Among 12 cadmium-doped crystals that contain carbon, one with a substitution energy of 5.840 eV, within 0.200 eV, was sought. The substitution energy was calculated for one candidate at a time with the unnamed plane-wave code at the r2SCAN level. The distance to the site's neighbours of each candidate is known from earlier calculations and is listed below.

```
candidate  crystal structure                      defect  mean distance to neighbours (Å)
Y3SnC                  Pm-3m  Cd-doped, cell of 40 atoms                            3.445
CuBC4N4                P-43m  Cd-doped, cell of 40 atoms                            2.164
Ti3AlC                 Pm-3m  Cd-doped, cell of 35 atoms                            2.998
Al2TeC                   R3m  Cd-doped, cell of 64 atoms                            2.171
ZnCN2                  I-42d  Cd-doped, cell of 48 atoms                            2.211
Ti2InC              P6_3/mmc  Cd-doped, cell of 32 atoms                            3.080
Nb2AlC              P6_3/mmc  Cd-doped, cell of 32 atoms                            3.020
TaC                rock salt  Cd-doped, cell of 54 atoms                            2.334
NaIn2TlC2              P-6m2  Cd-doped, cell of 24 atoms                            3.635
Nb2GaC              P6_3/mmc  Cd-doped, cell of 32 atoms                            3.024
TiV3Al2C2               P3m1  Cd-doped, cell of 32 atoms                            2.867
SiC                   P6_3mc  Cd-doped, cell of 48 atoms                            2.163
```

In earlier results for cadmium-doped crystals that contain carbon, candidates with a larger distance to the site's neighbours mostly showed a lower substitution energy. The search is directed accordingly.

A first calculation for Cd-doped Al2TeC gave 1.493 eV.

A result below the target was obtained, so Cd-doped SiC was selected, having a smaller distance to the site's neighbours of 2.163 Å. The calculation gave 5.921 eV.

This crystal meets the tolerance and is recorded as the result of the search, which required two runs.